A screen of crystals that contain phosphorus by bulk modulus

Which of 14 crystals that contain phosphorus had a bulk modulus of 55 GPa, within 4 GPa? The bulk modulus was calculated for one candidate at a time with PET-OMat-S in UPET.

The table below shows the mean nearest-neighbour distance for every candidate, taken from earlier calculations.

| candidate | mean nearest-neighbour distance (Å) |
|---|---|
| Al2PN (Ima2) | 2.047 |
| Li2MnCoP2 (P-4m2) | 2.355 |
| BaZrPI (R3m) | 2.875 |
| KNa2P (Heusler) | 3.148 |
| MnCrP (P4/nmm) | 2.307 |
| AlGa5As2P4 (P3m1) | 2.377 |
| Al5SbAs3P (R3m) | 2.472 |
| Al3P2N (Cmc2_1) | 2.081 |
| Al2In3As4P (Cm) | 2.501 |
| Al2GaPN2 (P2_1) | 2.002 |
| Sc3B5P8 (Pm) | 2.061 |
| FeCoSb2PS (Pm) | 2.349 |
| Al2Ga2PN3 (Cm) | 1.996 |
| Ru3OsP8 (C2/m) | 2.291 |

The choice of candidates drew on a pattern seen earlier in crystals that contain phosphorus: where the mean nearest-neighbour distance was larger, the bulk modulus was mostly lower. Sc3B5P8 was calculated first. Its bulk modulus came to 67 GPa. With the result too high, the next pick was Al3P2N, whose mean nearest-neighbour distance was larger at 2.081 Å. It gave 107 GPa. Contrary to the rule of thumb, Al3P2N took the value further from the target. The mean nearest-neighbour distance alone did not decide the outcome, and the search continued. With the result too high, the next pick was Al5SbAs3P, whose mean nearest-neighbour distance was larger at 2.472 Å. It gave 64 GPa. Joining the last two results with a straight line suggested a mean nearest-neighbour distance near 2.554 Å. Al2In3As4P, at 2.501 Å, was the nearest remaining choice and gave 57 GPa. This was the crystal in question, since its value lay within the tolerance of the target.